The search looks among 8 crystals that contain mercury for one with a maximum zone-centre phonon frequency without LO shift of 206.9 cm⁻¹, within 5.0 cm⁻¹. Candidates are calculated one by one with r2SCAN in the unnamed plane-wave code.

The table lists the known mean atomic mass of every candidate.

```
candidate   structure  mean atomic mass (u)
MgZnHgTe3        P3m1                   112
ZnCdHgTe3        Imm2                   127
ZnHgTeS         P-4m2                   106
MgHg4S5         I-4m2                    99
MgCdHg3Te5       Imm2                   138
CaHgGeSe3         P-6                    92
Hg2TeS            R3m                   140
Hg3S2Cl2        I2_13                   105
```

For crystals that contain mercury, earlier results link the mean atomic mass to the maximum zone-centre phonon frequency without LO shift: where the mean atomic mass is higher, the maximum zone-centre phonon frequency without LO shift is mostly lower. The choice of candidates follows this.

First, ZnHgTeS is calculated: 265.8 cm⁻¹. Too high, so the search moves to a higher mean atomic mass. ZnCdHgTe3, with 127 u, gives 171.2 cm⁻¹. This is too low, so a crystal with a lower mean atomic mass is next: MgZnHgTe3, at 112 u. It gives 260.9 cm⁻¹. The results so far and the rule guiding the search place the wanted crystal at a mean atomic mass between 112 u and 127 u. No untried candidate falls in this range. The closest result was that of ZnCdHgTe3, at 171.2 cm⁻¹.